### Determination of the strain along [0001] under uniaxial stress that gave GaInCu2O4 (P-6m2) the wanted band gap

The objective was a band gap of 2.343 eV (tolerance 0.006 eV) for GaInCu2O4 (P-6m2), adjusted through the strain along [0001] under uniaxial stress. Runs were done in the unnamed plane-wave code with PBE0. Structural relaxation had been done separately, with PBE. Runs were restricted to -0.75, 0, +0.75 and +1.5 %.

Run one was done at 0 % and gave 2.380 eV. The result exceeded the target, and a single run did not show which way to go. A second run at +1.5 % gave 2.302 eV.

The last two runs, joined by a straight line, indicated about +0.71 %. At +0.75 %, the closest available, the result was 2.341 eV. This satisfied the target value, 2.343 eV, within the tolerance. The search was stopped after three runs.

The runs described above are listed below in the order in which they were carried out.

```
strain (%)  band gap (eV)
0                   2.380
1.5                 2.302
0.75                2.341
```